At what share of In replaced by Al does the density of GaIn2As3 (Imm2) reach 4.94 g/cm³, within 0.06 g/cm³? To be settled by PBEsol calculations in the unnamed plane-wave code. Possible settings for the runs: 0, 25, 50, 75 and 100 % only.

Began at 0 % and got 5.53 g/cm³. An end setting was used first and its value is too high. Only one side is left to search, and 50 % comes next, with 4.95 g/cm³. This is close enough to 4.94 g/cm³, so the search ends here, after two runs.